Finding the biaxial strain in the (001) plane that gives SrTiO3 (cubic perovskite) a desired mean nearest-neighbour distance

The question addressed here is at which biaxial strain in the (001) plane the mean nearest-neighbour distance of SrTiO3 (cubic perovskite) reaches 2.135 Å, within 0.001 Å, and it is answered by PBE calculations in CP2K 2026.2. Calculations are available only at 0, +1, +2 and +3 %, so the answer can be given only in terms of these settings.

Starting at +2 %, the first run returns 2.144 Å. It is established that stretching a crystal usually moves its atoms apart. As the value found up to this point is too high, the search continued at +1 %, where the calculation gave 2.140 Å. The last two runs, joined by a straight line, suggest that the target lies at about -0.3 %. The next run therefore uses 0 %, the nearest setting available, and gives 2.135 Å. The result is thus within the tolerance, which concludes the search after three runs.

The complete sequence of runs set out above is given in the table below, from the first calculation to the last.

```
strain (%)  mean nearest-neighbour distance (Å)
2                                         2.144
1                                         2.140
0                                         2.135
```